### Locating the biaxial strain in the (100) plane at which BaSr2Ti3O9 (P4/mmm) reached the desired band gap

Calculations with HSE06 in VASP 6.6.1 were made to find at which biaxial strain in the (100) plane the band gap of BaSr2Ti3O9 (P4/mmm) would come to 3.10 eV, with a tolerance of 0.01 eV. Before these calculations, the structures had been relaxed with a different method, PBEsol. No settings other than 0, +1, +2 and +3 % could be used for the runs.

At 0 %, the first calculation yielded 3.27 eV. The first run used the extreme setting at one end of the available range, and its value was already too high. Only settings on one side of it could therefore bring the value down, and the next run used +1 %, which gave 3.21 eV. The last two runs, joined by a straight line, pointed to about +2.8 %. The next run was therefore made at +3 %, the nearest setting available, and gave 3.10 eV. With this value inside the tolerance, the search was complete after three runs.

The entries in the table below follow the sequence in which the calculations were performed.

```
strain (%),band gap (eV)
0,3.27
1,3.21
3,3.10
```